# Tuning the volume per atom of Ni4SiGe3 (Pm) by varying the biaxial strain in the (001) plane

For Ni4SiGe3 (Pm), find the biaxial strain in the (001) plane that gives a volume per atom of 12.927 Å³, within 0.020 Å³. Method PET-OMAD-S, program UPET. Only -1, 0, +1 and +2 % are available as settings.

First run at 0 %: 12.780 Å³. Stretching a crystal usually gives it more volume. With the value too low, this points to +2 %, which gives 12.967 Å³. Target between 0 % and +2 %, so a run at +1 %: 12.875 Å³. Between +1 % and +2 % the result crosses the target of 12.927 Å³, but both miss the tolerance, and there is no setting between them. Best result: 12.967 Å³, for +2 %. A straight line between the two reaches the target near +1.6 %.